### Determination of the biaxial strain in the (001) plane at which Ta2NbVS8 (Pmmm) attains a target volume per atom

The aim was to find the biaxial strain in the (001) plane for which the volume per atom of Ta2NbVS8 (Pmmm) equals 18.858 Å³ to within 0.050 Å³. To this end, PBEsol calculations were run with GPAW. For this search, computations are limited to the settings -3, -2, -1 and 0 %.

The first run, at 0 %, gave 19.165 Å³. A value that is too high has been obtained up to this point. Since stretching a crystal usually gives it more volume, the setting -1 % is selected next, and the result is 18.835 Å³.

This lies within the tolerance, and the search is ended. The setting at which exactly 18.858 Å³ would be obtained is estimated by interpolation at about -0.93 %.